## Elastic constant C11 of Sc2GaN3 (I4/mmm) as a function of strain along [001] under uniaxial stress

This search determines the strain along [001] under uniaxial stress that gives Sc2GaN3 (I4/mmm) an elastic constant C11 of 408.51 GPa within 2.00 GPa. Each run is a PBEsol calculation in Quantum ESPRESSO 7.5. The available settings are limited to -4.5, -3, -1.5 and 0 %.

The initial run is at 0 %. It gives 421.55 GPa. The first run used the setting at one end of the range. Its value was too high. Only settings on one side are left, so -3 % is next. It gives 393.27 GPa.

From a straight line through the two latest points, the target lies at about -1.4 %. At -1.5 %, the nearest setting, the result is 408.30 GPa. With this result the target of 408.51 GPa is met within the tolerance, after three runs in total.